This search looked among 16 films that contain magnesium for one with a work function of 4.116 eV, within 0.080 eV, calculating one candidate after another with PBEsol in VASP.

Values of the mean nearest-neighbour distance from earlier calculations are given below for all candidates.

```json
[
  {"candidate": "MgFeF4(100)", "crystal structure": "Cmmm", "film": "13.4 Å", "mean nearest-neighbour distance (Å)": 1.98},
  {"candidate": "Mg5Pb(10-10)", "crystal structure": "P-62m", "film": "9.6 Å", "mean nearest-neighbour distance (Å)": 3.10},
  {"candidate": "Mg10CdPb(10-10)", "crystal structure": "P-62m", "film": "9.5 Å", "mean nearest-neighbour distance (Å)": 2.97},
  {"candidate": "MgAl4(010)", "crystal structure": "P-1", "film": "4.7 Å", "mean nearest-neighbour distance (Å)": 2.79},
  {"candidate": "Mg9Zn6Sn5(0001)", "crystal structure": "–", "film": "13 Å, Zn at the surface", "mean nearest-neighbour distance (Å)": 2.90},
  {"candidate": "MgAg(110)", "crystal structure": "CsCl type", "film": "7.0 Å", "mean nearest-neighbour distance (Å)": 2.80},
  {"candidate": "MgTi2Ag9(111)", "crystal structure": "–", "film": "7 Å, Ti at the surface", "mean nearest-neighbour distance (Å)": 2.87},
  {"candidate": "MgZn3O4(010)", "crystal structure": "Amm2", "film": "3.9 Å", "mean nearest-neighbour distance (Å)": 1.90},
  {"candidate": "MgNi(110)", "crystal structure": "CsCl type", "film": "8.5 Å", "mean nearest-neighbour distance (Å)": 2.56},
  {"candidate": "MgSc(110)", "crystal structure": "CsCl type", "film": "10.1 Å", "mean nearest-neighbour distance (Å)": 3.07},
  {"candidate": "Mg3Bi2(11-20)", "crystal structure": "P-3m1", "film": "9.3 Å", "mean nearest-neighbour distance (Å)": 2.92},
  {"candidate": "Mg3Ru2(001)", "crystal structure": "P4_132", "film": "5.2 Å", "mean nearest-neighbour distance (Å)": 2.60},
  {"candidate": "MgSc2Ga2(100)", "crystal structure": "P4/mbm", "film": "10.8 Å", "mean nearest-neighbour distance (Å)": 2.72},
  {"candidate": "Mg3Au(0001)", "crystal structure": "P6_3/mmc", "film": "12.7 Å", "mean nearest-neighbour distance (Å)": 2.74},
  {"candidate": "MgFeCoO3(001)", "crystal structure": "–", "film": "13 Å, Co at the surface", "mean nearest-neighbour distance (Å)": 2.10},
  {"candidate": "MgNb2O5(001)", "crystal structure": "Cmcm", "film": "14.7 Å", "mean nearest-neighbour distance (Å)": 1.94}
]
```

Previous results for films that contain magnesium indicated that the work function mostly fell as the mean nearest-neighbour distance rose, those with a larger mean nearest-neighbour distance having a smaller work function. The search followed this. First, Mg10CdPb(10-10) was calculated: 3.589 eV. The value was below the target. A smaller mean nearest-neighbour distance was needed, and Mg3Ru2(001), at 2.60 Å, gave 3.951 eV. From the last two results, a linear estimate placed the target near a mean nearest-neighbour distance of 2.43 Å. The candidate closest to this, MgNi(110) with 2.56 Å, gave 3.886 eV. With MgNi(110), the result moved away from the target despite its mean nearest-neighbour distance. The rule of thumb did not hold here, and the search went on. Since the value fell short of the target, MgFeF4(100), with its smaller mean nearest-neighbour distance of 1.98 Å, was taken next, giving 5.521 eV. This was too high, so a crystal with a larger mean nearest-neighbour distance came next: MgFeCoO3(001), whose mean nearest-neighbour distance was 2.10 Å. It gave 4.075 eV. This one fell within the tolerance and was taken as the result of the search for 4.116 eV.